Here the task is to find, among 11 films that contain ruthenium, a crystal with a surface energy of 3.4 J/m², within 0.1 J/m². The surface energy is calculated in Quantum ESPRESSO with PBEsol, candidate by candidate.

From earlier calculations, the mean nearest-neighbour distances of the candidates are as follows.

| candidate | crystal structure | film | mean nearest-neighbour distance (Å) |
|---|---|---|---|
| RuGe(001) | P2_13 | 4.8 Å | 2.391 |
| YVRu2(110) | P4/mmm | 8.7 Å | 2.543 |
| NiCuRu2(11-20) | R-3m | 3.9 Å | 2.419 |
| RuO2(100) | rutile | 4.5 Å | 1.887 |
| AlRu(110) | CsCl type | 16.8 Å | 2.569 |
| GaRu3(100) | I4/mmm | 3.7 Å | 2.491 |
| TiAlRu2(110) | P4/mmm | 4.3 Å | 2.517 |
| NiRuGe2(100) | Pmn2_1 | 6.3 Å | 2.351 |
| Ni3Ru(100) | Pmmn | 6.2 Å | 2.455 |
| IrRu(11-20) | R-3m | 9.4 Å | 2.600 |
| PtRu(11-20) | WC type | 9.6 Å | 2.590 |

The choice of candidates rests on earlier results for films that contain ruthenium: in these, a larger mean nearest-neighbour distance usually comes with a higher surface energy.

1. YVRu2(110) is taken first, with a result of 1.8 J/m².
2. Since the value is too low, IrRu(11-20) is chosen next for its larger mean nearest-neighbour distance of 2.600 Å. It yields 3.4 J/m².

The value matches 3.4 J/m² within the tolerance, so this is the crystal sought.